We sought the biaxial strain in the (001) plane at which the maximum atomic spin moment of Mn3Co3Sn2 (Amm2) reached 2.475 μB to within 0.010 μB, using PBE calculations in VASP. The available runs covered -3, -2, -1 and 0 % and no other settings.

The first run, at 0 %, gave 2.565 μB. Because the first run, at an extreme setting, already gave a value that was too high, the search could only move in one direction. -2 % came next and gave 2.365 μB. A linear estimate from the last two runs put the target near -0.9 %, so we ran at -1 %, the closest setting available. It gave 2.476 μB. This met the target of 2.475 μB within the tolerance after three runs in total.